Search among crystals of space group P3m1 for a crystal with a specified estimated Vickers hardness

Among 14 crystals of space group P3m1, the aim was to find one with an estimated Vickers hardness of 3.3 GPa within 0.3 GPa. The estimated Vickers hardness was calculated for one candidate at a time with GFN1-xTB in tblite 0.8.0. The bulk modulus of each candidate, known from earlier calculations, is listed below.

```json
[
  {"candidate": "Ga3InAsP3", "bulk modulus (GPa)": 69.16},
  {"candidate": "Si5SnC6", "bulk modulus (GPa)": 200.50},
  {"candidate": "Al3As2P", "bulk modulus (GPa)": 68.30},
  {"candidate": "Ga3InAsN3", "bulk modulus (GPa)": 78.38},
  {"candidate": "AlGaIn2P4", "bulk modulus (GPa)": 70.15},
  {"candidate": "Si3Sn", "bulk modulus (GPa)": 73.77},
  {"candidate": "Al4Ga2As5P", "bulk modulus (GPa)": 64.41},
  {"candidate": "Si7Ge5", "bulk modulus (GPa)": 77.63},
  {"candidate": "AlB3AsP3", "bulk modulus (GPa)": 121.09},
  {"candidate": "GaAlAs2", "bulk modulus (GPa)": 61.42},
  {"candidate": "Ga2InAs3", "bulk modulus (GPa)": 59.20},
  {"candidate": "Al5InP6", "bulk modulus (GPa)": 69.67},
  {"candidate": "AlGa4InAs6", "bulk modulus (GPa)": 59.83},
  {"candidate": "Si2Ge3C", "bulk modulus (GPa)": 90.59}
]
```

Candidates were selected using the trend found earlier for crystals of space group P3m1: a higher bulk modulus mostly came with a higher estimated Vickers hardness.

The search began with Al3As2P, which gave 4.7 GPa.

Since the value exceeded the target, the next candidate had a lower bulk modulus. This was AlGa4InAs6 (59.83 GPa), which gave 3.9 GPa.

The result was too high, so a crystal with a lower bulk modulus was chosen next: Ga2InAs3, with a bulk modulus of 59.20 GPa. It gave 3.5 GPa.

This value agreed with the target of 3.3 GPa within the tolerance, and the crystal was taken as the one sought.